I look for a longitudinal speed of sound of 4.0 km/s, within 0.1 km/s, among 9 crystals of space group Pm-3m. The calculations are done with LDA in SIESTA, one crystal at a time.

Earlier calculations give me the mean nearest-neighbour distance for each candidate, as follows.

| candidate | mean nearest-neighbour distance (Å) |
|---|---|
| Pb4TeSe3 | 3.088 |
| Hf3AlC | 2.373 |
| Cd4SO3 | 2.410 |
| Ge | 2.673 |
| Cd4S3O | 2.597 |
| Na4H3I | 2.765 |
| Ba3SrCl8 | 3.011 |
| Si | 2.505 |
| YIn3N4 | 2.345 |

Earlier results tell me that, for crystals of space group Pm-3m, the longitudinal speed of sound mostly goes down when the mean nearest-neighbour distance goes up. This guides which candidate I try next.

1. My first choice is Ge, with a result of 4.2 km/s.
2. Since the value lies above the target, I choose a crystal with a larger mean nearest-neighbour distance. This is Na4H3I (2.765 Å), which gives 4.3 km/s.
3. With Na4H3I the value went the wrong way, contrary to the rule of thumb. Clearly the mean nearest-neighbour distance does not decide everything, and the search continues. Since the value lies above the target, I choose a crystal with a larger mean nearest-neighbour distance. This is Ba3SrCl8 (3.011 Å), which gives 4.1 km/s.

The result lies within the tolerance of the target, which makes this the crystal I wanted.